**Matching a required bulk modulus within crystals that contain zinc**

The aim is to find which of 8 crystals that contain zinc has a bulk modulus of 105.1 GPa, to within 4.0 GPa. The bulk modulus is calculated for one candidate at a time with PET-OMat-S in UPET.

Each candidate's mean nearest-neighbour distance is already known from earlier work and is given in the table below.

| candidate | structure | mean nearest-neighbour distance (Å) |
|---|---|---|
| Zn5CoO6 | P3m1 | 2.00 |
| MnZnNiO4 | Imma | 1.95 |
| Zn3TeN4 | Pmn2_1 | 2.00 |
| Zn4TeSe2S | Aem2 | 2.46 |
| ZnCdHgTe3 | Cc | 2.75 |
| Zn3SeS2 | P3m1 | 2.38 |
| Mn3ZnGa2Co2N2 | Fmmm | 2.06 |
| Zn4Hg5Te6S3 | P1 | 2.59 |

Candidates are picked using a trend seen in earlier results for crystals that contain zinc, where a larger mean nearest-neighbour distance mostly goes with a lower bulk modulus. Starting with ZnCdHgTe3, the result is 36.3 GPa. The result falls short of the target, so a crystal with a smaller mean nearest-neighbour distance is needed. Zn4TeSe2S, with 2.46 Å, gives 53.9 GPa. As the result is too low, the search moves to a smaller mean nearest-neighbour distance, choosing Mn3ZnGa2Co2N2 (2.06 Å). This gives 116.8 GPa. The result exceeds the target, so a crystal with a larger mean nearest-neighbour distance is needed. Zn3SeS2, with 2.38 Å, gives 63.8 GPa. Search closed after four runs. On the evidence gathered, the wanted mean nearest-neighbour distance should lie between 2.06 Å and 2.38 Å. None of the candidates not yet calculated falls in that window. Of those calculated, Mn3ZnGa2Co2N2 came nearest, at 116.8 GPa.